# Setting the density of Ir (fcc) by share of Ir replaced by Rh

This memo records a search for the share of Ir replaced by Rh at which Ir (fcc) has a density of 22.55 g/cm³, within 0.50 g/cm³, using PET-OMAD-S in UPET 0.3.1. Only the settings 0, 25, 50, 75 and 100 % can be run.

Run 1 at 25 %: 20.29 g/cm³. This is below the target. One run does not show which direction to go, so a second run is made at 0 %. It gives 22.74 g/cm³. The target of 22.55 g/cm³ is met within tolerance, and the search stops here. For reference, interpolating between runs gives about 1.9 % for exactly 22.55 g/cm³.